We search 11 films that contain lead for a minimum direct gap of 1.543 eV, allowing 0.080 eV. The minimum direct gap of each candidate is computed separately with PBEsol in VASP 6.6.1.

The table lists the mean nearest-neighbour distance for each candidate, taken from earlier calculations.

| candidate | crystal structure | film | mean nearest-neighbour distance (Å) |
|---|---|---|---|
| SnPbSeS(11-20) | P3m1 | 4.1 Å | 2.6793 |
| Pb6SeS5(10-10) | P-3m1 | 3.6 Å | 2.6317 |
| PbSnS2(110) | P4/mmm | 8.8 Å | 2.8014 |
| WPbO4(001) | I4_1/a | 11.9 Å | 1.9178 |
| Li2GePbS4(100) | I-42m | 16.2 Å | 2.3665 |
| Pb2TeSe(110) | P4mm | 6.3 Å | 2.8931 |
| PbGeO3(001) | C2/m | 6.7 Å | 1.9539 |
| CdPbS2(100) | Pmn2_1 | 7.7 Å | 2.5119 |
| CdPbSeS(11-20) | R3m | 4.0 Å | 2.5770 |
| Sn4Pb2Te3Se3(110) | P2/m | 11.3 Å | 2.8744 |
| MgPbS2(010) | Pmmn | 14.2 Å | 2.6515 |

Candidates are chosen using a trend seen in earlier results for films that contain lead. Those with a larger mean nearest-neighbour distance mostly show a smaller minimum direct gap.

The first candidate is PbSnS2(110), and its minimum direct gap comes out as 0.240 eV. To raise the value, the next candidate has a smaller mean nearest-neighbour distance. This is Li2GePbS4(100) at 2.3665 Å, giving 2.046 eV. A linear estimate from the last two results gives a mean nearest-neighbour distance of about 2.4876 Å. The closest remaining candidate is CdPbS2(100), at 2.5119 Å, which yields 1.594 eV. This crystal falls within the tolerance and is therefore the match. The search took three runs.